A screen of films that contain niobium by work function

Out of 13 films that contain niobium, which one has a work function of 3.859 eV (within 0.060 eV)? To find out, we calculated the work function for the candidates one after the other, using r2SCAN in VASP.

Earlier calculations give us the mean nearest-neighbour distance of each candidate, listed in the following table.

```
candidate	crystal structure	film	mean nearest-neighbour distance (Å)
TaNb3As2P2(010)	Cm	5.1 Å	2.4565
NbIrSi(001)	Pnma	14.5 Å	2.4840
TaNbSe8(100)	P422	17.6 Å	2.5701
Nb2MoSi6(001)	C222	13.1 Å	2.5480
Ti2NbCN2(010)	Imm2	6.4 Å	2.0823
NbS(11-20)	WC type	8.2 Å	2.4858
Ta2NbRu3(110)	P4/mmm	8.6 Å	2.6248
HfTiNbC3(110)	I4mm	6.7 Å	2.1648
Nb3MoCN2(100)	I4mm	6.5 Å	2.0940
NbRh(110)	P4/mmm	4.0 Å	2.6564
Nb3CN2(001)	Immm	18.8 Å	2.1480
TaNbAsP(010)	Cm	8.4 Å	2.4905
NbAsP(100)	C2/m	7.9 Å	2.4165
```

To pick candidates, we used a trend from earlier results for films that contain niobium. There, a larger mean nearest-neighbour distance mostly comes with a larger work function.

For HfTiNbC3(110), our first candidate, we get a work function of 3.710 eV. This is lower than we want, so we went to NbAsP(100), whose mean nearest-neighbour distance of 2.4165 Å is larger. We get 3.822 eV. That is close enough, so this is the one.